This section traces a search for the share of Pd replaced by Pt at which the entropy at 298 K of Pd (fcc) equals 39.2 J/(K·mol of atoms), within 0.2 J/(K·mol of atoms), based on PBEsol calculations performed in VASP. No settings other than 0, 25, 50, 75 and 100 % were considered in the runs.

The first run, at 0 %, gives 35.9 J/(K·mol of atoms). With the extreme setting already giving too low a value, the search can only proceed in one direction. The next run therefore uses 25 %, and the value it gives is 36.7 J/(K·mol of atoms). The value approached the target but did not reach it. Moving on to 75 %, the result is 39.1 J/(K·mol of atoms). This meets the target of 39.2 J/(K·mol of atoms) within the tolerance, which concludes the search after three runs.